**Cu3Au5Sn8 (C2/m): setting the density by biaxial strain in the (001) plane**

We look for the biaxial strain in the (001) plane that gives Cu3Au5Sn8 (C2/m) a density of 10.110 g/cm³, to within 0.010 g/cm³. Each run is a PBE calculation in the unnamed code. Only a limited set of settings is available. It consists of -1.5, -0.75, 0, +0.75 and +1.5 %.

The first run, at 0 %, gives 9.985 g/cm³.
Our value is too low. Because stretching a crystal usually lowers its density, the search moves toward -0.75 %. That run gives 10.049 g/cm³.
A straight line through the last two runs reaches the target near -1.46 %. The closest available setting is -1.5 %. It gives 10.107 g/cm³.
Close enough. The target of 10.110 g/cm³ is reached, and the search ends after three runs.